At which biaxial strain in the (001) plane does the mean nearest-neighbour distance of VPtSiGe (Pm) reach 2.485 Å, within 0.002 Å? Calculations with PBEsol in GPAW answer this. Runs are possible only at -3, -1.5, 0, +1.5 and +3 %.

A first run at 0 % yields 2.466 Å.
It is known that stretching a crystal usually moves its atoms apart. As the value so far is too low, +1.5 % is chosen next and yields 2.478 Å.
From a straight line through the last two results, the target lies near +2.4 %. At +3 %, the closest available setting, the result is 2.485 Å.
The result lies within the tolerance of the target, and the search stops after three runs.

All runs from the steps above are collected here in the order of execution.

| strain (%) | mean nearest-neighbour distance (Å) |
|---|---|
| 0 | 2.466 |
| 1.5 | 2.478 |
| 3 | 2.485 |